### Dependence of the uniaxial stress of Pb8Te7Se (C2/m) on strain along [010] under uniaxial stress

The strain along [010] under uniaxial stress at which the uniaxial stress of Pb8Te7Se (C2/m) reaches 0.768 GPa, within 0.070 GPa, is sought by calculations with PBE in VASP. The available settings are limited to -1.6, -0.8, +0.8 and +1.6 %.

A value of −0.371 GPa results from the initial run at −0.8 %. The value obtained so far is too low. Since more stretching needs more tensile stress, +0.8 % was run next, and 0.363 GPa was obtained. By linear estimate, the target should be reached at about +1.68 %. The next run is therefore made at +1.6 %, which gives 0.723 GPa. The tolerance is met, and the search is concluded after three runs.